We have 9 crystals of space group Pm-3m, and we want the one whose elastic constant C44 comes to 145 GPa, give or take 5 GPa. Each candidate gets its own r2SCAN calculation in the unnamed plane-wave code.

Earlier calculations give us the mean nearest-neighbour distance of every candidate, as listed here:

```
candidate,mean nearest-neighbour distance (Å)
Ti3InN4,2.1797
CaSn3Se3S,2.9769
Ti3NbN4,2.1424
LaB6,1.8599
La4Se3S,3.0278
La3YN,2.8373
Zr3InN4,2.3122
YSc3N,2.5150
Hf3InN4,2.2900
```

Earlier results for crystals of space group Pm-3m show that those with a larger mean nearest-neighbour distance mostly have a lower elastic constant C44, and we use this to guide the choice.

First up is CaSn3Se3S, with an elastic constant C44 of 19 GPa. As the result falls short of the target, Ti3NbN4, with a smaller mean nearest-neighbour distance of 2.1424 Å, is calculated next and gives 164 GPa. Linearly, the last two results point to a mean nearest-neighbour distance near 2.2517 Å. The closest candidate still open is Hf3InN4 at 2.2900 Å, which gives 96 GPa. A straight line through the last two results puts the target at a mean nearest-neighbour distance of about 2.1836 Å. Of the crystals left, Ti3InN4 comes closest with 2.1797 Å, and it gives 155 GPa. Here is where the search stops. The rule that guided us, together with everything computed so far, puts the mean nearest-neighbour distance we need somewhere between 2.1797 Å and 2.2900 Å, and none of the remaining candidates lies in that range. The nearest result came from Ti3InN4, with 155 GPa, compared with the target of 145 GPa.